Our goal is a crystal with a shear modulus of 29 GPa, within 2 GPa, among 10 crystals of space group Imm2. With PET-OMat-S in UPET, we calculate one candidate at a time until we find one.

The table below lists the mean nearest-neighbour distance of every candidate, taken from earlier calculations.

```
candidate,mean nearest-neighbour distance (Å)
NaLi5S3,2.4529
MoSi2C3,1.9110
Ti3MoN2,2.0336
CoPtRuSi6,2.3493
Hf3MoN4,2.2200
Ge2Sn3Pb,2.7462
GaIn2As2P,2.5133
MgZnHg3Te5,2.8079
CoNiPtSi6,2.3471
In3As2P,2.6170
```

For crystals of space group Imm2, earlier results suggest that a larger mean nearest-neighbour distance mostly goes with a lower shear modulus. This trend helps us decide which candidate to try next.

Our first choice is Hf3MoN4. Its shear modulus is 145 GPa.

Because the value is above the target, we look for a larger mean nearest-neighbour distance and take MgZnHg3Te5 (2.8079 Å). Its result is 14 GPa.

From the last two results, a linear estimate gives a mean nearest-neighbour distance of roughly 2.7406 Å. Among the candidates left, Ge2Sn3Pb is nearest with 2.7462 Å. The result is 19 GPa.

A straight line through the last two results puts the target at a mean nearest-neighbour distance of about 2.6228 Å. Nearest remaining: In3As2P (2.6170 Å), which gives 28 GPa.

That makes this crystal the one sought, and no further candidates need to be checked.